Target work function for Ta3CN2 (Cm): search over thickness of a film with (010) faces

The question for Ta3CN2 (Cm) is which thickness of a film with (010) faces gives a work function of 4.55 eV within 0.01 eV. Runs with r2SCAN in the unnamed plane-wave code settle it. The setting can take the values 4.4, 5.9, 7.4 and 8.9 Å, and runs at intermediate settings are not possible.

At 8.9 Å, the first result is 4.58 eV.

Run one was made at the edge of the available settings. Its value was too high, which leaves settings on one side only. Setting 7.4 Å comes next and gives 4.55 eV.

With this, the target is met and the search is complete.